Screening crystals that contain lead for a target band gap

Among 10 crystals that contain lead, one with a band gap of 3.24 eV (tolerance 0.10 eV) is sought. Candidates are calculated one after the other with HSEsol in VASP. Before these calculations, all structures were relaxed with r2SCAN. The following table lists the candidates together with their known mean atomic mass.

```
candidate,structure,mean atomic mass (u)
PbSbNO2,P4/mmm,74.99
TaPb2BiO6,Pmm2,90.03
LiPbBO4,I-4,41.28
GeSn4PbTe6,C2/m,126.69
Ba2SnPbS4,P2_1,91.10
Ti4Pb2Cl2O9,C2/m,48.28
PbTiO3,P4mm,60.61
Cd3Pb3Se4S2,P4mm,111.57
HgPb2Te3,P-3m1,166.30
Cs2SnPbBr6,I4/mmm,107.12
```

Earlier results for crystals that contain lead show that those with a higher mean atomic mass mostly have a smaller band gap. This guides the choice of the next candidate.

For PbTiO3, the first crystal calculated, the result is 2.95 eV.

Since the value is too low, the next candidate is Ti4Pb2Cl2O9, with a lower mean atomic mass of 48.28 u. Its result is 3.18 eV.

Ti4Pb2Cl2O9 meets the target with 3.18 eV.